This search goes through 15 crystals of space group C2/m that contain oxygen, one at a time, until one shows a Young's modulus of 137.94 GPa within 5.00 GPa. Method: MACE-MPA-0 in MACE. Earlier calculations give the formation energy of every candidate:

```
candidate	formation energy (eV/atom)
Mg4ZrHfO8	-3.1174
Zn2BeHg2O5	-1.0614
KZr2BiO6	-2.6212
CuSnO3	-1.2620
ThZr2O6	-3.6610
Ba2PbBiO6	-1.9239
MgTiCu2O4	-2.1216
CdCu2SnO4	-1.1770
Ca2LaTaO6	-3.2569
YCu3Au2O6	-0.9662
Lu2Si2O7	-3.4555
Ga2In2SiO8	-2.0335
GaInAg2O4	-1.2561
ZrGeO4	-2.5933
Ca6Ge2SO	-1.3099
```

Among crystals of space group C2/m that contain oxygen, a higher formation energy has mostly gone with a lower Young's modulus in earlier results, so that guides which candidate to try.

CuSnO3 is calculated first and gives 90.94 GPa.

To raise the result, the next crystal has a lower formation energy: MgTiCu2O4, at -2.1216 eV/atom. Its calculation gives 139.41 GPa.

This is the crystal sought, and the search ends.